Screening of crystals that contain zinc for a chosen density

This section looks among 9 crystals that contain zinc for one whose density lies within 0.1 g/cm³ of 6.3 g/cm³. Each candidate was calculated in turn with r2SCAN+SOC in the unnamed plane-wave code.

Below, each candidate is listed with its mean atomic mass, which is already known.

```
candidate  structure  mean atomic mass (u)
ZnCdHgSe3       P3m1                   103
Ca2ZnTe3      P6_322                    88
Y3Zn2Pd       P4/mmm                    84
ZnSiAs2        I-42d                    61
ZnCdSe2           Cm                    84
Cu2ZnSnS4      P-42m                    55
Cu2ZnSnS4      P-42c                    55
ZnHgSe2           Cm                   106
ZnGeN2        Pna2_1                    42
```

Earlier results for crystals that contain zinc show that those with a higher mean atomic mass mostly have a higher density, and I used this to guide the choice.

I began with Cu2ZnSnS4 (P-42c), which gave 4.6 g/cm³.

With the result too low, a higher mean atomic mass was called for, and ZnCdHgSe3 (103 u) came next, giving 6.3 g/cm³.

This crystal is the one that was sought, and the search ended after two runs.